This section identifies which of 10 crystals that contain oxygen has a density of states near the Fermi level of 0.13 states/eV per atom, within 0.02 states/eV per atom. The density of states near the Fermi level is calculated for one candidate at a time with LDA in SIESTA 5.4.2.

Earlier calculations give the mean nearest-neighbour distance of each candidate, as listed in the following table.

```
candidate         structure  mean nearest-neighbour distance (Å)
SrSbO3     cubic perovskite                               2.2527
Na3InO2                Pmmm                               2.2344
VFeO4                  Cmmm                               1.8521
AgO                P4_2/mmc                               2.1009
NbWO5                  I4mm                               1.8605
Ba2TaAsO6            P4/mmm                               2.1552
ZrNbO4               P4/mmm                               2.1463
Ba3SnO4              I4/mmm                               2.3684
Sr2IrO4              I4/mmm                               2.0845
CuO2                   R-3m                               1.9169
```

For crystals that contain oxygen, previous results show a lower density of states near the Fermi level in most cases where the mean nearest-neighbour distance is larger. This relation directs the search.

1. For the first candidate, Na3InO2, the calculation gives 0.22 states/eV per atom.
2. A result above the target calls for a crystal with a larger mean nearest-neighbour distance. The next candidate, SrSbO3 (2.2527 Å), gives 0.14 states/eV per atom.

This crystal thus meets the target of 0.13 states/eV per atom within the tolerance and ends the search after two runs.